At which strain along [110] under uniaxial stress does the uniaxial stress of Ba2MnNiO6 (P4/mmm) come to -1.4 GPa, within 0.1 GPa? This was determined from PET-OMat-S calculations in UPET. It should be kept in mind that calculations are possible at -1, -0.5, +0.5 and +1 % and at no other settings.

Starting at +1 %, the result is 1.4 GPa.

The value so far is too high. Since more stretching needs more tensile stress, the next run uses -0.5 %, which gives -0.7 GPa.

A linear estimate from the last two runs puts the target at about -1.00 %. The closest setting available, -1 %, was used and gives -1.4 GPa.

With this, the tolerance is satisfied and the search was stopped.